# Formation energy across crystals of space group Imm2

The aim is a formation energy of -1.9796 eV/atom, within 0.1000 eV/atom, among 8 crystals of space group Imm2. Each candidate gets its own LDA calculation in VASP. Earlier calculations already give the volume per atom of every candidate, listed below.

```
candidate      volume per atom (Å³)
Zn3TeSeS                      22.35
Ba2SrCaTi4O12                 11.88
GeSn2Pb2                      34.14
Zn3Cd2Te4Se                   28.26
CsLuFeO3                      14.23
GaIn2As3                      25.59
YScAlN3                       11.20
SrCaSn2O6                     12.58
```

For crystals of space group Imm2, past results show a larger volume per atom usually together with a higher formation energy. Candidates are picked accordingly. GaIn2As3 is calculated first and gives -0.2318 eV/atom. With the value too high, CsLuFeO3 comes next for its smaller volume per atom of 14.23 Å³, and it gives -1.9690 eV/atom. Close enough to -1.9796 eV/atom. This crystal is the one, found after two runs.